### C (diamond): density against biaxial strain in the (001) plane

At which biaxial strain in the (001) plane does the density of C (diamond) reach 3.63 g/cm³, to within 0.01 g/cm³? Calculations with PBEsol in VASP answer this. The available settings are -2, -1, 0, +1 and +2 %, and no others.

Starting at +1 %, the value comes out at 3.49 g/cm³. The value so far is too low. Since stretching a crystal usually lowers its density, the next setting is 0 %, on the side this points to. It gives 3.55 g/cm³. The last two runs, joined by a straight line, point to about −1.3 %. The run is made at −1 %, the nearest setting, and gives 3.61 g/cm³. Right direction, too short a step. At −2 %, further on, the value is 3.67 g/cm³. No available setting reaches 3.63 g/cm³ within the tolerance. The target sits between the neighbouring settings −2 % and −1 %, and a straight line between their results meets it at about −1.3 %. The nearer of the two is −1 %, which gives 3.61 g/cm³.